The task is to set the biaxial strain in the (001) plane so that the band gap of BaPCl (Cc) is 1.017 eV, give or take 0.005 eV. We use r2SCAN calculations in GPAW 26.7.0. The runs are limited to -3, -2, -1 and 0 %.

The first run is at -1 %. It gives 0.987 eV.

The result is too low. One run is not enough to show the direction. So we also run at -2 %, which gives 0.955 eV.

A linear estimate from the last two runs gives about -0.1 %. The closest setting we have is 0 %. The run there gives 1.018 eV.

This is within the tolerance, and the search is finished.